# WB (I4_1/amd) and share of W replaced by Ta: a step-by-step search for a wanted distance to the site's neighbours

Our question is at what share of W replaced by Ta the distance to the site's neighbours of WB (I4_1/amd) reaches 2.3584 Å, allowing a tolerance of 0.0010 Å. To answer it, we run calculations with LDA in the unnamed code. Only 0, 5, 12.5 and 25 % are available as settings for the runs, and any answer must be chosen from among them.

To get started, we calculate at 12.5 % and obtain 2.3499 Å. This is too low, but from a single run we cannot yet tell which way to go, so we make a second run at 5 %. It gives 2.3461 Å.

A straight line through the last two runs reaches the target at about 29.3 %. The nearest setting available is 25 %, and it gives 2.3581 Å. This is close enough to 2.3584 Å to count as a match, so no further runs are needed. In total we made three runs.

Before moving on, let us collect the runs we have just described in one table, keeping the order in which they were done.

```
share replaced (%),mean distance to neighbours (Å)
12.5,2.3499
5,2.3461
25,2.3581
```